We want to find the pressure at which Nb3RuCN2 (I4mm) has a mean nearest-neighbour distance of 2.138 Å, give or take 0.001 Å. To get there, we run PBE in VASP. The runs are limited to 0, 2, 4 and 6 GPa, with nothing in between.

Starting at 4 GPa, we get 2.140 Å. The value so far is too high, and we know that pressure usually brings the atoms closer together. That points us to 6 GPa, which gives 2.138 Å. This result meets the target within the tolerance, and with two runs made, we're finished.